Among 11 crystals of space group F222, we look for one whose minimum optical phonon frequency equals 24.7 cm⁻¹ within 4.0 cm⁻¹. SevenNet calculates the minimum optical phonon frequency at the SevenNet-l3i5 level for one candidate at a time. The following table gives the bulk modulus of the candidates, taken from earlier calculations.

\begin{tabular}{lr}
\hline
candidate & bulk modulus (GPa) \\
\hline
HfTiSi4 & 149.3 \\
TiWSi2Ge2 & 155.6 \\
TiVSi4 & 147.4 \\
Cd2AuPtPb2 & 52.3 \\
VAlAg4O6 & 92.8 \\
ScTaGe4 & 113.0 \\
TiNbSi4 & 160.2 \\
TiVGe4 & 112.7 \\
Cd2NiAuPb2 & 57.1 \\
TiTaSi2Ge2 & 152.7 \\
MoSiGe & 170.1 \\
\hline
\end{tabular}

Earlier results for crystals of space group F222 show that a higher bulk modulus mostly goes with a higher minimum optical phonon frequency. This guides the choice of the next candidate. The first candidate is Cd2NiAuPb2, with a minimum optical phonon frequency of 29.5 cm⁻¹. That is too high, so the next candidate has a lower bulk modulus: Cd2AuPtPb2, at 52.3 GPa. It gives 24.9 cm⁻¹. That result matches the target within the tolerance, and this crystal is the one the search looks for.